For GaAuSe2 (P3m1), we seek the pressure at which the lattice parameter a comes to 4.30 Å within 0.01 Å, using PBE calculations in SIESTA. Calculations are available only at 0, 1, 2 and 3 GPa, so the answer must be chosen from these settings.

A first calculation at 0 GPa yields 4.32 Å.

The value so far is too high. Since pressure usually shortens the lattice parameters, the next run uses 1 GPa, which gives 4.30 Å.

With this result inside the tolerance, the search stops.